This section searches for the biaxial strain in the (001) plane at which ThCu2Sn2 (P4/nmm) has a strain normal to the plane of −1.3 %, within 0.2 %. The runs use r2SCAN in VASP 6.6.1. Results are available for -2, -1, +1 and +2 %, and nowhere in between.

A first calculation at −2 % yields 2.2 %.
It is known that a crystal that is stretched in a plane usually gets thinner across it. With the current value too high, the next setting is +1 %, and it gives −1.4 %.
This is within the tolerance, so the search ends here.
The value of −1.3 % itself would fall at about +0.92 %, by interpolation between the runs.